### In search of the right biaxial strain in the (100) plane: the volume per atom of Ga3InAs4 (Cm)

At which biaxial strain in the (100) plane does the volume per atom of Ga3InAs4 (Cm) reach 25.1 Å³, within 0.1 Å³? Calculations with PBE+D3(BJ) in SIESTA are used to answer this question. Calculations are available only at the following settings: -0.8, 0, +0.8 and +1.6 %.

At 0 %, the starting point, the calculation returns 24.8 Å³.

It is well established that stretching a crystal usually gives it more volume. As the current result was too low, the setting +0.8 % was the sensible next choice, and it returned 25.1 Å³. With this result inside the tolerance, the search is complete after two runs.